## Finding a crystal with a set ionisation energy among films that contain oxygen

The question is which of 10 films that contain oxygen has an ionisation energy of 1.831 eV, within 0.100 eV. I answer it by calculating the candidates one after another with PBEsol in the unnamed plane-wave code.

Earlier calculations already provide the mean nearest-neighbour distance of each candidate. I list these values here.

| candidate | crystal structure | film | mean nearest-neighbour distance (Å) |
|---|---|---|---|
| Sr3SiO(100) | Pnma | 14.1 Å | 2.616 |
| Lu4S5O(100) | C2 | 4.9 Å | 2.439 |
| BiVO4(101) | I4_1/a | 9.3 Å | 1.795 |
| CdTiO3(10-11) | R-3 | 17.3 Å | 1.924 |
| KLaHf2O6(100) | I-42m | 5.7 Å | 2.092 |
| MgO(10-10) | P6_3/mmc | 18.1 Å | 2.003 |
| Cd2Ag3BiO6(010) | C2/m | 5.1 Å | 2.075 |
| La2O3(11-20) | P-3m1 | 7.8 Å | 2.291 |
| SrCa4O5(010) | C2/m | 3.4 Å | 2.149 |
| ZnGeO3(100) | Pnma | 5.1 Å | 1.852 |

I used a trend from earlier results for films that contain oxygen. Those with a larger mean nearest-neighbour distance mostly have a lower ionisation energy. The first candidate is La2O3(11-20), with an ionisation energy of 4.000 eV. Above target, so the next candidate is Sr3SiO(100), with a larger mean nearest-neighbour distance of 2.616 Å. It gives 1.837 eV. This crystal meets the target of 1.831 eV, and I stopped the search here.